Finding a crystal with a specified minimum direct gap among crystals of space group P3m1

Which of 8 crystals of space group P3m1 has a minimum direct gap of 0.57 eV, within 0.01 eV? This was determined by calculating the minimum direct gap of one candidate at a time in VASP with optB86b-vdW. Prior to these calculations, the geometries were relaxed using another method, rVV10.

The mean atomic mass is already known for every candidate and is listed below.

```
candidate	mean atomic mass (u)
In3GeSbS7	64
GeBiSb3S7	73
InGe2SbTe5	113
ScGe2SbTe5	106
GeBi3SbS7	87
ScGeSb3S7	59
InGeSb3S7	65
GeBiSb3Te7	128
```

Previous results on crystals of space group P3m1 were used as a guide. For these, a higher mean atomic mass has mostly been accompanied by a smaller minimum direct gap.

ScGe2SbTe5 was calculated first and gives 0.46 eV.

To bring the result up, GeBi3SbS7 was tried, having a lower mean atomic mass of 87 u. It gives 0.57 eV.

This is therefore the crystal that was being looked for, with the target of 0.57 eV met within tolerance.